Control of the phonon-limited hole mobility at 300 K of ZnTe (zinc blende) by biaxial strain in the (001) plane

At which biaxial strain in the (001) plane does the phonon-limited hole mobility at 300 K of ZnTe (zinc blende) reach 312.7 cm²/(V s), within 10.0 cm²/(V s)? We answer this with PBEsol calculations in Quantum ESPRESSO. Mobilities combine HSE06 bands (VASP) with GGA electron–phonon couplings (Quantum ESPRESSO). Calculations are available only at -3.6, -2.4, -1.2 and 0 %.

The first run, at 0 %, gives 167.5 cm²/(V s). Since the first run used an end setting and fell short, the remaining candidates lie on one side only. The next run, at -1.2 %, gives 219.6 cm²/(V s).

A linear estimate from the last two runs points to about -3.3 %. We run the nearest setting, -3.6 %, and obtain 402.8 cm²/(V s). From a straight line through the last two points, the target lies near -2.4 %. The run at -2.4 %, closest to it, yields 318.3 cm²/(V s). With this result within tolerance, the search for 312.7 cm²/(V s) ends.